This entry seeks the biaxial strain in the (0001) plane at which SrCu2As2 (P-3m1) has a density of 5.78 g/cm³. A deviation of 0.01 g/cm³ is accepted. The runs use CHGNet 0.3.0 in the chgnet package. Only the settings -2.4, -1.2, 0, +1.2 and +2.4 % are available for runs.

At 0 % the result is 5.74 g/cm³. The value so far is too low. It is known that stretching a crystal usually lowers its density. The next setting is chosen on the side this points to. That setting is -2.4 %. It gives 5.82 g/cm³.

Drawing a straight line through the last two results gives about -1.2 %. The closest setting available is -1.2 %. It yields 5.79 g/cm³. This value counts as a match for the target of 5.78 g/cm³. The search ends here.